This search sought the pressure giving Sc3InN4 (Pm-3m) a band gap of 0.749 eV, within 0.010 eV. All runs used r2SCAN with the unnamed plane-wave code. Runs were possible only at 0, 5, 10, 15 and 20 GPa.

The first run, at 20 GPa, gave 0.584 eV. Run 1, at the end of the range, fell short of the target. The search therefore continued on the one remaining side with 10 GPa, which gave 0.696 eV. A straight line through the two latest runs gave about 5.3 GPa for the target, so the next run was at 5 GPa, the closest available. It gave 0.752 eV. This was close enough to 0.749 eV to end the search. In total it took three runs.